The target is a band gap of 1.13 eV for BaTe (rock salt), with a tolerance of 0.03 eV. We vary the pressure and calculate each setting with PBE in the unnamed plane-wave code. Only the settings -2, -1, 0, 5, 7.5 and 10 GPa can be computed, and the search is restricted to these values.

We start at 0 GPa and obtain 1.66 eV. Since the result is too high and the direction is not yet known, a second run follows at 7.5 GPa, giving 1.24 eV.

A straight line through the last two runs reaches the target at about 9.5 GPa. The nearest available setting is 10 GPa, which gives 1.12 eV. This meets the target of 1.13 eV within the tolerance, so no further runs are needed.